For VGaS4 (Cmcm), the task is to find the biaxial strain in the (001) plane at which the in-plane stress comes to -1.42 GPa, give or take 0.10 GPa. The runs were done with PET-OMAD-S in UPET 0.3.1. One thing to be aware of is that the setting cannot be varied freely. Runs are possible at -1.6, -0.8, +0.8 and +1.6 % and at no other values.

The first run, at +1.6 %, gives 1.42 GPa.

The current result is too high, and more stretching needs more tensile stress. Putting those two together, the next setting to try was +0.8 %. It gave 0.66 GPa.

A linear estimate from the last two runs suggests -1.39 %. I ran the nearest available setting, -1.6 %, and got -1.36 GPa.

That is within the tolerance, so the search stops here.